To see where the mean nearest-neighbour distance of Zn3Hg3Te5Se (P3m1) comes to 2.663 Å within 0.001 Å, I varied the biaxial strain in the (0001) plane and calculated each case with Stillinger-Weber in LAMMPS. The settings available to me are 0, +0.5, +1 and +1.5 %, and nothing in between.

My first run, at 0 %, gave 2.654 Å.

The value so far was too low. Since stretching a crystal usually moves its atoms apart, I knew which side to go to, and the next run at +0.5 % gave 2.657 Å.

The last two runs, joined by a straight line, point to about +1.50 %. I went with +1.5 %, the closest I could do, which gave 2.663 Å.

That falls within the tolerance, so I did not need further runs. It took three runs in all.